Which of 15 crystals of two elements has a mean nearest-neighbour distance of 2.30 Å, within 0.02 Å? The mean nearest-neighbour distance is calculated with HSE06 in the unnamed code, one candidate at a time. Each candidate comes with its mean atomic mass, which is already known:

| candidate | structure | mean atomic mass (u) |
|---|---|---|
| Pt3Ru | P4/mmm | 171.6 |
| TiPd | Pmma | 77.1 |
| InN | rock salt | 64.4 |
| Al2Ni | P2_1/m | 37.6 |
| NbSe | WC type | 85.9 |
| CoS | NiAs type | 45.5 |
| IrGe | Pnma | 132.4 |
| CoAu3 | Cu3Au type | 162.5 |
| SiGe | P6_3mc | 50.4 |
| In3Ag5 | Amm2 | 110.5 |
| FePb | P6/mmm | 131.5 |
| GeC | Iba2 | 42.3 |
| Na3N | ReO3 type | 20.7 |
| NbMo2 | cubic Laves | 94.9 |
| Ti3Ir | Pm-3n | 84.0 |

For crystals of two elements, earlier results link mean atomic mass and mean nearest-neighbour distance: where the mean atomic mass is higher, the mean nearest-neighbour distance is mostly larger. This trend guides the choice.

For the first candidate, Ti3Ir, the result is 2.56 Å. Above the target: the next choice is GeC, with a lower mean atomic mass of 42.3 u, giving 1.76 Å. Joining the last two results by a straight line gives a mean atomic mass of about 70.4 u. Among those left, InN, at 64.4 u, is nearest. Its result is 2.32 Å. This crystal is the one sought, and the search ends.